### Searching among films with (110) faces for a given electron affinity

The task is to find, among 8 films with (110) faces, a crystal whose electron affinity is 2.87 eV within 0.06 eV. Each candidate is calculated in turn with PW91, using VASP. It should be borne in mind that the atomic positions and cell shapes come from a prior relaxation with PBEsol. From earlier calculations, the band gap of each candidate is already known, as listed below.

| candidate | crystal structure | film | band gap (eV) |
|---|---|---|---|
| InAs(110) | zinc blende | 6.5 Å | 0.400 |
| AlN(110) | – | 11 Å, Al at the surface | 2.597 |
| ZnTe(110) | zinc blende | 6.4 Å | 1.488 |
| Sc2Al5N7(110) | – | 11 Å, Sc at the surface | 1.563 |
| MgS(110) | rock salt | 7.3 Å | 1.843 |
| InAlN2(110) | I-42d | 6.6 Å | 1.011 |
| SiGe(110) | zinc blende | 3.9 Å, H-capped | 2.174 |
| SrTe(110) | rock salt | 11.7 Å | 1.392 |

In earlier results for films with (110) faces, those with a larger band gap have mostly had a smaller electron affinity, so we choose candidates with this in mind.

Take ZnTe(110) first. Its calculated electron affinity is 3.73 eV. To bring the value down, we move to SiGe(110), whose band gap of 2.174 eV is larger. Its result is 2.88 eV. This is the crystal we were looking for, so the search ends here.